**Adjusting the band gap of SiGe (zinc blende) by varying the thickness of a hydrogen-capped film with (110) faces**

The question is at which thickness of a hydrogen-capped film with (110) faces the band gap of SiGe (zinc blende) reaches 1.461 eV, within 0.050 eV. Calculations with HSE06@PBE in GPAW provide the answer. The atomic positions and cell shapes had been optimized beforehand with PBEsol. Only the settings 3.9, 9.8, 15.7 and 21.5 Å can be examined, as the runs are restricted to these values.

The value obtained at 21.5 Å, the starting point, is 1.358 eV. With the first run placed at one end of the range of settings and its result too low, the remaining candidates all lay on one side, and the following run, at 9.8 Å, gave 1.745 eV. The results at 9.8 Å and 21.5 Å bracket the target. A run at 15.7 Å, which lies between them, gives 1.490 eV. This is close enough to the target of 1.461 eV, and the search ended after three runs.